The aim was a formation energy of -0.09 eV/atom for Mo2SbS2 (P2_1/m), within 0.02 eV/atom, by varying the share of Mo replaced by Re. Calculations used PBE in CP2K 2026.2. Only 0, 25, 50, 75 and 100 % are available as settings for the runs.

The first run, at 75 %, gives -0.23 eV/atom.

The value is too low, and one run does not show which way to go. A run at 50 % gives -0.33 eV/atom.

Since the result moved away from the target, we tried 100 % instead. It gives -0.10 eV/atom.

The result is close enough to -0.09 eV/atom, so no further runs were needed.